Goal: a band gap of 0.6 eV, within 0.1 eV. Candidates: 12 crystals that contain selenium. Method: LDA in SIESTA, one candidate per run. The atomic positions and cells were first relaxed with PBE.

For every candidate, we already know the mean atomic mass:

```
candidate       structure  mean atomic mass (u)
NaGaSe2            I4/mcm                  62.7
VWSe4                Cmmm                  91.8
MgZn3Cd2Hg2Se8         Cm                  92.4
Zn3Cd2SeS4            R3m                  62.8
Mg2Cd2TeSe3          P3m1                  79.7
HfSeS                 R3m                  96.5
CdHgSeS              P3m1                 106.0
Zn3Se2S              P3m1                  64.4
Hg5SeS4               R3m                 121.0
Cd2SeS               P3m1                  84.0
Zn2Pb4Te5Se            Pm                 139.7
Sn5Te2SeS2           I4mm                  99.2
```

Earlier results for crystals that contain selenium show that a higher mean atomic mass mostly goes with a smaller band gap. This guides the choice.

We start with NaGaSe2. The result is 1.5 eV.

The result is above the target. Next: a crystal with a higher mean atomic mass, namely CdHgSeS (106.0 u). Result: 0.0 eV.

A straight line through the last two results reaches the target at a mean atomic mass near 88.7 u. The closest candidate still left is VWSe4 (91.8 u), which gives 0.0 eV.

The result is below the target. Next: a crystal with a lower mean atomic mass, namely Zn3Se2S (64.4 u). Result: 1.2 eV.

A straight line through the last two results puts the target at a mean atomic mass of about 78.1 u. Of the remaining candidates, Mg2Cd2TeSe3 comes nearest (79.7 u). It gives 0.8 eV.

From a straight line through the two most recent points, a mean atomic mass of about 87.4 u is expected to meet the target. Among those left, Cd2SeS (84.0 u) is nearest, and its result is 0.6 eV.

This crystal meets the target of 0.6 eV. The search ends after six runs.